Using the unnamed code with r2SCAN, we search for the pressure at which Ni3Si (Cu3Au type) reaches a lattice parameter a of 3.4502 Å, within 0.0010 Å. Calculations are available only at the following settings: 0, 1.5, 3 and 6 GPa.

The search begins at 0 GPa, where the result is 3.4646 Å.
The value so far is too high. Since pressure usually shortens the lattice parameters, the next setting should lie on the side this indicates, so we try 3 GPa. It gives 3.4506 Å.
This is within the tolerance of the target, so the search ends here.